The aim is to find the strain along [010] under uniaxial stress at which CsPbBr3 (Amm2) has a minimum direct gap of 2.13 eV, to within 0.01 eV. Calculations use r2SCAN+rVV10 in VASP 6.6.1. The geometries used here come from a prior PBEsol relaxation. Calculations can be done at -1.2, 0, +1.2 and +2.4 % only.

We start at 0 %. The result is 2.10 eV. The value is below the target. To find the direction, we run at +2.4 % and get 2.20 eV. A straight line through the last two runs reaches the target at about +0.7 %. The nearest available setting is +1.2 %. It gives 2.13 eV. The target is met within the tolerance, and the search is complete.